Calculations with r2SCAN+D3(BJ) in the unnamed plane-wave code were used to determine at which strain along [110] under uniaxial stress the volume per atom of TaNb3B4 (Pm-3m) comes to 11.948 Å³, within 0.009 Å³. Runs are available at -1.6, -0.8, 0, +0.8 and +1.6 % and at no other settings, which means the setting in question can only be one of these.

The first run, at 0 %, gives 12.036 Å³. It is known that stretching a crystal usually gives it more volume. With the current value too high, this pointed the search toward -1.6 %, and the run there gave 11.944 Å³. This lies within the tolerance, so the search ends here after two runs.